The task is to find which of 10 crystals of space group I4/mmm has a density of states near the Fermi level of 0.55 states/eV per atom, within 0.02 states/eV per atom. The density of states near the Fermi level is calculated with PBE+D3(BJ) in CP2K 2026.2, one candidate at a time.

We begin from the mean nearest-neighbour distance of the candidates, available from earlier calculations and listed below.

\begin{tabular}{lr}
\hline
candidate & mean nearest-neighbour distance (Å) \\
\hline
InHg2 & 3.20 \\
InPb2 & 3.39 \\
Sn & 3.30 \\
Ca2CuCl2O2 & 2.33 \\
Li3Ag & 2.76 \\
Ba2Bi & 3.61 \\
Bi2TeO2 & 2.58 \\
In2Cu & 2.84 \\
In2Se & 3.14 \\
CuSn2 & 2.88 \\
\hline
\end{tabular}

For crystals of space group I4/mmm, previous results indicate that the mean nearest-neighbour distance and the density of states near the Fermi level tend to rise together, those with a larger mean nearest-neighbour distance mostly having a higher density of states near the Fermi level. We use this to pick candidates. Starting with Bi2TeO2, we find a density of states near the Fermi level of 0.04 states/eV per atom. The value falls short, so we pick Ba2Bi, whose mean nearest-neighbour distance is larger at 3.61 Å. It yields 0.65 states/eV per atom. The two latest results, taken on a straight line, point to a mean nearest-neighbour distance of roughly 3.44 Å. We choose InPb2, whose mean nearest-neighbour distance of 3.39 Å is the nearest remaining, and obtain 0.54 states/eV per atom. This crystal satisfies the search, which ends here after three runs.